The density of states near the Fermi level of ScN (rock salt) is to be brought to 0.71 states/eV per atom, within 0.03 states/eV per atom, by choice of the share of N replaced by C. Runs at several settings are calculated with PBEsol in VASP 6.6.1. Only the settings 0, 25, 50, 75 and 100 % can be used for the runs.

The first run is made at 50 %, and 0.43 states/eV per atom is obtained.

This is too low, and with one run it is not yet known which way to go. A second run is made at 75 %, giving 0.58 states/eV per atom.

About 97 % is obtained as a linear estimate from the last two runs. 100 % is the nearest setting available, and 0.70 states/eV per atom is found there.

The result lies close enough to the target, and no further runs are needed. In total, three runs were made.